The question here is at which strain along [001] under uniaxial stress the mean nearest-neighbour distance of YSc3Al2N6 (Cm) reaches 2.0617 Å, within 0.0005 Å, and calculations with PBE in VASP are used to answer it. Runs are possible at no settings other than -1.5, -1, -0.5 and 0 %, so the question can be answered only to within the spacing of this set.

We begin at 0 %, where the calculation gives 2.0587 Å. The search began at an end of the available settings, where the result proved too low. With every remaining option on the opposite side, the natural next step was -0.5 %, and it produced 2.0619 Å. That is close enough to 2.0617 Å, so no further run is needed. Interpolating between the runs, one would reach exactly 2.0617 Å at about -0.469 %.